This section identifies which of 12 sheets that contain tin has a work function of 5.085 eV, within 0.030 eV. We calculated candidates one by one with PBEsol in VASP. For each candidate, the mean nearest-neighbour distance is known from earlier calculations, as shown in the following table.

```
candidate	mean nearest-neighbour distance (Å)
WSnSe4	2.567
Ti2Sn2SeS7	2.455
Nb3SnSe8	2.601
ZrTiSn2Te8	2.810
ZrSnTe2S2	2.684
Zr2SnTeSe3S2	2.630
TiSnSe2S2	2.493
HfSn3Te6S2	2.742
Ta2SnS6	2.494
GeSn2Te4Se2	2.752
Zr3HfSn4Se16	2.679
TiSnTe4	2.778
```

For sheets that contain tin, earlier results show that the work function is mostly smaller where the mean nearest-neighbour distance is larger. The search made use of this.

We began with TiSnSe2S2, which gives 5.934 eV. The result exceeds the target. TiSnTe4, with its larger mean nearest-neighbour distance of 2.778 Å, gives 5.087 eV. TiSnTe4 gives 5.087 eV, which meets the target of 5.085 eV. In total we made two runs.